What biaxial strain in its plane puts the work function of TiVSnS6 (single layer) at 5.888 eV? Within 0.005 eV is good enough. We try settings one by one with PBEsol in the unnamed plane-wave code. The choices are -2, -1, 0, +1 and +2 %. Those are the only settings we can run.

The first run is at 0 %, and it gives 5.871 eV.

That's too low. One run doesn't tell us which way to go. So we try +1 % next. It gives 5.889 eV.

That is within the tolerance. We stop here.